## Finding the pressure that gives AlGa2N3 (P3m1) the wanted band gap

The goal is a band gap of 2.275 eV for AlGa2N3 (P3m1), with a tolerance of 0.020 eV, and the setting we vary is the pressure. Each run is a PBE calculation in VASP 6.6.1. Runs exist for 0, 3, 6 and 12 GPa. Those are the only settings we can pick from.

At 0 GPa, the first calculation comes out at 2.186 eV. So the opening run was at the edge of the range, and it gave too low a value. There is no room to go further out, which means every remaining candidate is on one side. We take 3 GPa next and get 2.289 eV. So the result falls within the tolerance, and the search is finished after two runs.